Search among crystals of space group P4/mmm that contain oxygen for a target density

We searched 11 crystals of space group P4/mmm that contain oxygen for one with a density of 9.34 g/cm³ (within 0.10 g/cm³). Candidates were calculated one after another with PBEsol in VASP. The table below gives the known mean atomic mass of each candidate.

```
candidate   mean atomic mass (u)
LiVO2                      22.47
SrLaFe2O6                  43.42
Sr2ZrTaO6                  54.34
CrW3O12                    49.72
Ba2VMoO6                   51.75
Ca2VGeO6                   29.97
Ba2SrSn3O9                 57.49
KZr2FeO6                   37.34
GaPb2SbO6                  70.19
ReTcO6                     47.40
Ba2LaTaO6                  69.05
```

Earlier results for crystals of space group P4/mmm that contain oxygen showed that those with a higher mean atomic mass mostly have a higher density. This guided the choice of candidates.

For Ba2VMoO6, the first candidate, the result was 6.93 g/cm³.

The value was below the target. We moved to a higher mean atomic mass and took GaPb2SbO6 (70.19 u), which gave 9.30 g/cm³.

So this was the crystal in question, found after two runs.